Calculations with PET-OMAD-S in UPET are used to find the biaxial strain in the (110) plane that gives TlCuSe2 (I-42d) a density of 7.05 g/cm³, with a tolerance of 0.01 g/cm³. Runs are available at -2.25, -1.5, -0.75 and 0 % and at no intermediate or further settings.

Starting at −2.25 %, the calculated value is 7.22 g/cm³. The result so far is too high. Since stretching a crystal usually lowers its density, the next run used −0.75 %, which gave 7.10 g/cm³. A straight line through the last two runs reaches the target at about −0.13 %. The nearest available setting is 0 %, which gives 7.05 g/cm³. This meets the target within the tolerance. The search stops here, with three runs made in total.